**Finding a target maximum zone-centre phonon frequency without LO shift among crystals of space group P3m1**

The goal is a crystal with a maximum zone-centre phonon frequency without LO shift of 612.5 cm⁻¹. A deviation of up to 20.0 cm⁻¹ is accepted. There are 14 crystals of space group P3m1 to choose from. We calculate them one by one with PBEsol in the unnamed plane-wave code.

The following table lists the bulk modulus of the candidates. All values come from earlier calculations.

| candidate | bulk modulus (GPa) |
|---|---|
| SiGe11 | 69.38 |
| Zr2VCN2 | 266.11 |
| ScAgS2 | 79.99 |
| TiVMo2N4 | 345.45 |
| Al3NiCu | 130.00 |
| Al6SbP5 | 78.99 |
| Ga2InSbAs2 | 55.13 |
| TaVGe | 166.96 |
| Zn3CdSe2S2 | 66.36 |
| Hg4TeSe3 | 47.98 |
| RuMoSiC | 260.52 |
| MgGePN | 81.62 |
| SnPb7 | 31.03 |
| NbWSi2C4 | 221.96 |

Earlier work on crystals of space group P3m1 shows a trend. A higher bulk modulus mostly comes with a higher maximum zone-centre phonon frequency without LO shift. The next candidate is chosen with this in mind.

The first candidate is TiVMo2N4. Its maximum zone-centre phonon frequency without LO shift comes out at 636.8 cm⁻¹. This is too high. So a crystal with a lower bulk modulus is next: Zr2VCN2, with a bulk modulus of 266.11 GPa. It gives 616.0 cm⁻¹. This is the crystal that was sought.